## Matching a density of states near the Fermi level specification within films that contain silicon

This memo reports a search among 13 films that contain silicon for one with a density of states near the Fermi level of 0.217 states/eV per atom, to within 0.030 states/eV per atom. Candidates are calculated one after another with r2SCAN using the unnamed code.

Below are the candidates with their mean nearest-neighbour distance, obtained in earlier calculations.

| candidate | crystal structure | film | mean nearest-neighbour distance (Å) |
|---|---|---|---|
| Y2AlSi2(100) | Immm | 6.1 Å | 2.68 |
| W3MoSi8(010) | Cmmm | 3.9 Å | 2.49 |
| Si5C3(11-20) | P3m1 | 7.9 Å | 1.84 |
| TiSiGe(001) | P2/c | 9.0 Å | 2.52 |
| Hf3PdSi4(100) | – | 14 Å, Pd at the surface | 2.53 |
| Hf2TaSi2(100) | P4/mbm | 10.2 Å | 2.58 |
| Ti5Si3C2(010) | – | 9 Å, C at the surface | 2.13 |
| TiNbSi4(010) | Amm2 | 5.3 Å | 2.48 |
| NiPdSi2(010) | Pmc2_1 | 5.9 Å | 2.33 |
| AlPd16Si(001) | – | 8 Å, Si at the surface | 2.54 |
| NiPtSiGe(010) | P2_1/m | 5.4 Å | 2.30 |
| Ni2SiGe(100) | P2_1 | 13.7 Å | 2.33 |
| Zr3Ti3SiGe2(10-10) | P-62m | 12.1 Å | 2.66 |

As earlier results for films that contain silicon show, a larger mean nearest-neighbour distance usually means a higher density of states near the Fermi level. Candidates are chosen with this in mind. The first candidate is Hf3PdSi4(100), and its density of states near the Fermi level comes out as 0.376 states/eV per atom. Too high. Moving to a smaller mean nearest-neighbour distance, the next candidate is NiPdSi2(010) (2.33 Å), which gives 0.550 states/eV per atom. Contrary to the trend, NiPdSi2(010) moves the result away from the target. The search proceeds with mean nearest-neighbour distance as a rough guide only. With the result too high, the search moves to Ti5Si3C2(010), whose mean nearest-neighbour distance is 2.13 Å, a smaller value. It yields 0.369 states/eV per atom. With the result too high, the search moves to Si5C3(11-20), whose mean nearest-neighbour distance is 1.84 Å, a smaller value. It yields 0.216 states/eV per atom. This is the crystal the search was looking for, so it ends here.